## Which biaxial strain in its plane gives FeCoO4 (single layer) the wanted work function

The goal is the biaxial strain in its plane that brings the work function of FeCoO4 (single layer) to 7.62 eV, with a tolerance of 0.01 eV. The runs use LDA in the unnamed code. Only the settings 0, +1, +2 and +4 % are available for runs.

We start at 0 % and obtain 7.70 eV.

The first run uses a setting at the end of the available range and gives a value that is too high. Only settings on one side remain, so the next run uses +2 %, which gives 7.51 eV.

The last two runs, joined by a straight line, point to roughly +0.8 %. At +1 %, the nearest available setting, the result is 7.61 eV.

The target of 7.62 eV is met within the tolerance, so no further run is needed.